I want the volume per atom of SiO2 (C222_1) to come to 14.789 Å³, within 0.060 Å³, and I search for the biaxial strain in the (001) plane that achieves this with PBEsol calculations in VASP 6.6.1. Runs are available at -2, -1, 0, +1 and +2 % and at no other setting.

My first run, at 0 %, gives 15.383 Å³. With the value too high, I look at what we know: stretching a crystal usually gives it more volume. This points me to −1 %, and that run gives 15.083 Å³. A straight line through the last two runs reaches the target at about −2.0 %. The nearest setting available is −2 %, and it gives 14.783 Å³. This is within the tolerance of the target, so I stop here after three runs.